The question is which of 11 crystals that contain tin has a Debye temperature of 263.8 K, within 10.0 K. We calculate the Debye temperature one candidate at a time, with PET-OMat-S in UPET. For every candidate we already have the mean atomic mass, and the table gives it.

```json
[
  {"candidate": "Si5Ge6Sn", "structure": "Cm", "mean atomic mass (u)": 57.9},
  {"candidate": "MgAuSn", "structure": "half-Heusler", "mean atomic mass (u)": 113.3},
  {"candidate": "Si7Sn5", "structure": "Cm", "mean atomic mass (u)": 65.8},
  {"candidate": "Fe6SiSn2", "structure": "P-62m", "mean atomic mass (u)": 66.7},
  {"candidate": "Si4SnC5", "structure": "Cm", "mean atomic mass (u)": 29.1},
  {"candidate": "Mg2Cu2SnSb", "structure": "Pmn2_1", "mean atomic mass (u)": 69.4},
  {"candidate": "Si4SnC", "structure": "Cm", "mean atomic mass (u)": 40.5},
  {"candidate": "NiCuAg2Au4Sn4", "structure": "C2/m", "mean atomic mass (u)": 133.4},
  {"candidate": "TiMo2SnS8", "structure": "C2/m", "mean atomic mass (u)": 51.2},
  {"candidate": "V4GeSn3", "structure": "P2/m", "mean atomic mass (u)": 79.1},
  {"candidate": "Cs3RbAu7Sn2", "structure": "R3m", "mean atomic mass (u)": 161.6}
]
```

Among crystals that contain tin, a higher mean atomic mass has mostly gone with a lower Debye temperature in earlier results. We use this to decide which candidate to try.

The first candidate is Si4SnC, and its Debye temperature comes out as 421.8 K. That is too high, so we turn to a crystal with a higher mean atomic mass: Mg2Cu2SnSb, whose mean atomic mass is 69.4 u. It gives 295.2 K. Treating the last two results as lying on a straight line, we expect the target near a mean atomic mass of 76.6 u. We take V4GeSn3, whose mean atomic mass of 79.1 u is closest, and get 269.0 K. This crystal satisfies the requirement, and we can stop after three runs.